Calculations with HSE06, performed in VASP 6.6.1, were used to establish at which thickness of a film with (110) faces the minimum direct gap of ZnS (zinc blende) came to 3.71 eV within a tolerance of 0.02 eV. These calculations were performed on structures relaxed in advance with PBEsol. No settings other than 3.8, 7.6, 11.4 and 15.2 Å could be used for the runs.

The initial setting was 3.8 Å, for which 3.99 eV was obtained.

Because the opening run sat at an extreme of the range and its result exceeded the target, the search continued from the one side left open. Setting 7.6 Å was tried next and yielded 3.72 eV. As this was within the tolerance, the search stopped at that point.